At what biaxial strain in the (0001) plane does ZrReTeS3 (P3m1) reach a volume per atom of 21.5 Å³, within 0.1 Å³? To find out, I run calculations with PBE+D3(BJ) in GPAW 26.7.0. For reference, the settings that can be run are -1.2, 0, +1.2 and +2.4 %. Values in between cannot be computed directly.

The first run, at 0 %, gives 20.7 Å³.

So far the result is too low. It is known that stretching a crystal usually gives it more volume. That points to +2.4 % as the next setting, and it gives 21.5 Å³.

With this result inside the tolerance, the search is complete after two runs.